Our target is a density of 7.052 g/cm³, with a tolerance of 0.500 g/cm³. The candidates are 11 crystals that contain rhodium. We compute their densities one by one with r2SCAN-L in VASP 6.6.1.

We already have the mean atomic mass for each crystal. It is shown in the table.

| candidate | mean atomic mass (u) |
|---|---|
| Al3RhIr2 (P4/mmm) | 94.72 |
| AuRh3 (Cmmm) | 126.43 |
| NbRh3 (Cu3Au type) | 100.41 |
| Al3RhRu2 (P4/mmm) | 64.33 |
| Pt3Rh (Cu3Au type) | 172.04 |
| TiRh (P4/mmm) | 75.39 |
| V7Rh (Im-3m) | 57.44 |
| Rh7Sn (Fm-3m) | 104.89 |
| MnCoRhGe (F-43m) | 72.35 |
| Al3Ni2Rh (P4/mmm) | 50.21 |
| Pt3Rh (Cmmm) | 172.04 |

We can use a trend found in earlier results for crystals that contain rhodium. In these crystals, the density is mostly higher where the mean atomic mass is higher. That guides our choice.

The search begins with TiRh, which gives 8.393 g/cm³. The result exceeds the target. The next candidate should have a lower mean atomic mass. We take Al3RhRu2, whose mean atomic mass is 64.33 u, and obtain 7.992 g/cm³. We are above the target. We therefore move to a lower mean atomic mass. The candidate V7Rh has 57.44 u and gives 7.156 g/cm³. The value matches the target within the tolerance. This crystal is the one sought, found after three runs.